**Elastic constant C12 of crystals that contain gallium: search for a set value**

We seek, among 10 crystals that contain gallium, one whose elastic constant C12 is 75.84 GPa within 2.00 GPa, calculating the elastic constant C12 of one candidate at a time with MACE-MPA-0 in MACE.

Earlier calculations give the following values of formation energy for the candidates.

```
candidate            formation energy (eV/atom)
ScGa3 (Cu3Au type)                      -0.5147
Al3Ga4BiAs6 (I-4m2)                     -0.3073
GaFe3Co4 (P4/mmm)                       -0.1358
KGaO2 (R-3m)                            -1.8160
GaB2P3 (P3m1)                           -0.1879
ScGaAgPt (F-43m)                        -0.5617
GaInS3 (R-3)                            -0.4895
AlGa5N6 (R3)                            -0.6907
YGa2InO6 (P-3m1)                        -2.3602
Ti2AlGaO6 (R3)                          -2.6978
```

In earlier results for crystals that contain gallium, the elastic constant C12 is mostly lower where the formation energy is higher. This is used to select among the candidates.

First candidate: Ti2AlGaO6, with an elastic constant C12 of 175.14 GPa.

The result exceeds the target. Next: Al3Ga4BiAs6, whose formation energy is higher (-0.3073 eV/atom). Result: 26.86 GPa.

Too low, so a crystal with a lower formation energy is next: AlGa5N6, with formation energy -0.6907 eV/atom. It gives 105.71 GPa.

A straight line through the last two results puts the target at a formation energy of about -0.5455 eV/atom. Nearest among those left: ScGaAgPt (-0.5617 eV/atom), which gives 109.00 GPa.

Against the rule of thumb, ScGaAgPt moved the result away from the target. Formation energy alone does not decide, and the search goes on. Since the last result is too high, the next candidate has a higher formation energy: GaInS3, at -0.4895 eV/atom, giving 76.28 GPa.

This meets the target of 75.84 GPa, so the search ends with this crystal.